## Screening crystals that contain germanium by band gap

Search among 11 crystals that contain germanium for a band gap of 0.49 eV within 0.10 eV, calculating one candidate at a time with optB88-vdW in Quantum ESPRESSO. Before these runs, each structure was relaxed with PBEsol.

Mean atomic mass, already known, for each candidate:

```
candidate         mean atomic mass (u)
Ba4GeTe4Se (R3m)                   121
GeO2 (P6_3/mmc)                     35
SiGe3O8 (R-3)                       31
TiGeO4 (P6_3mc)                     31
Sr4GeTe4Se (R3m)                   101
SiGe2Pb (R3m)                       95
Ni4SiGe (Pmc2_1)                    56
GeSnAs2 (I-42d)                     85
GePb4Te4Se (R3m)                   149
Si11Ge3 (Imm2)                      38
GePb5C4 (R3m)                      116
```

For crystals that contain germanium, earlier results link a higher mean atomic mass mostly to a smaller band gap, which guides the next choice. Beginning with Ba4GeTe4Se, the result is 0.80 eV. The result is too high, so GePb4Te4Se follows, its mean atomic mass higher at 149 u. Result 0.54 eV. It is within tolerance, so this is the crystal sought.